### Control of the mean nearest-neighbour distance of Si9Ge5 (Imm2) through the shear strain between [100] and [001]

At what shear strain between [100] and [001] does the mean nearest-neighbour distance of Si9Ge5 (Imm2) come to 2.386 Å, within 0.001 Å? Calculations with PET-OMat-S in UPET provide the answer. Only a fixed set of settings could be run, namely 0, +1.12, +2.25 and +3.38 %.

I began at +1.12 %, which gave 2.395 Å. Too high a value and no indication of direction led to a second run, at 0 %, which yielded 2.400 Å.

A straight line through the last two runs reaches the target at about +3.1 %. The nearest available setting is +3.38 %, and it gave 2.386 Å. This meets the target: at +3.38 %, the value is 2.386 Å. The search took three runs.